The question is at which pressure the band gap of H4C5 (P2_1/c) reaches 5.23 eV, within 0.03 eV. Calculations with DD-RSH-CAM in VASP are used to answer it. All calculations start from structures that had been relaxed with HSE06+D3. Runs can be carried out at 0, 0.5, 1 and 1.5 GPa, and at no other setting.

A first run at 0 GPa gives 5.43 eV. The opening run, at an outermost setting, returned a value above the target. All remaining candidates lie on one side of it. The search continues with 0.5 GPa, which gives 5.28 eV. The value moved toward the target but did not reach it. A run further along, at 1 GPa, gives 5.15 eV. The search ends without a setting inside the tolerance. The target of 5.23 eV falls between the results for the adjacent settings 0.5 GPa and 1 GPa. The better of these is 0.5 GPa, which gives 5.28 eV. Interpolating linearly between them gives roughly 0.69 GPa.